We search for the share of Hg replaced by Cd at which the maximum zone-centre vibration frequency of HgTe (zinc blende) reaches 199 cm⁻¹ within 2 cm⁻¹, using Stillinger-Weber calculations in LAMMPS. The available settings are limited to 0, 25, 50, 75 and 100 %.

At 50 %, the first calculation yields 194 cm⁻¹. The result lies below the target, so we probe 100 % to see which way the value moves. This run gives 204 cm⁻¹. A linear estimate from the last two runs places the target near 75 %. We run the closest available setting, 75 %, and obtain 199 cm⁻¹. The result meets the target of 199 cm⁻¹ within the tolerance, so the search stops after three runs.